## Searching crystals that contain nitrogen for a target band gap

Among 15 crystals that contain nitrogen, I want one whose band gap is 1.01 eV, within 0.10 eV. I run AM05 in SIESTA 5.4.2, one candidate after another. I relaxed all crystal structures with PBEsol before these calculations. The mean atomic mass is known in advance for all candidates:

| candidate | structure | mean atomic mass (u) |
|---|---|---|
| Ti8CN3 | C222 | 36.4 |
| ScAl6GaN8 | F-43m | 24.3 |
| HfZnN2 | I4_1/amd | 68.0 |
| Al4InN5 | R-3m | 29.3 |
| Y4Sc3InN8 | P2/m | 44.8 |
| GeSn2N4 | P2_1/m | 52.3 |
| YScN2 | P4/mmm | 40.5 |
| Al5BN6 | P3m1 | 19.1 |
| HfN | rock salt | 96.2 |
| AlGa2N3 | Cm | 34.7 |
| ScN | rock salt | 29.5 |
| Sc3Ga2N5 | C2/m | 34.4 |
| Ti2NbCN2 | I4mm | 38.1 |
| NbNO | P2_1/c | 41.0 |
| TaNb3N4 | Pmm2 | 64.5 |

For crystals that contain nitrogen, I know from earlier results that the band gap is mostly smaller when the mean atomic mass is higher. I pick candidates accordingly. First candidate: Al4InN5. Result: 2.79 eV. The result is above the target, so the next pick has a higher mean atomic mass. That is GeSn2N4, with 52.3 u, and it gives 0.60 eV. A straight line through the last two results puts the target at a mean atomic mass of about 48.0 u. Of those left, Y4Sc3InN8 comes nearest, at 44.8 u. It gives 0.30 eV. The rule of thumb fails for Y4Sc3InN8: its result moved away from the target. The mean atomic mass alone is not enough. I continue. Since the value lies below the target, we move to a lower mean atomic mass and take Sc3Ga2N5, at 34.4 u. It yields 1.04 eV. With 1.04 eV, Sc3Ga2N5 meets the target. I needed four runs.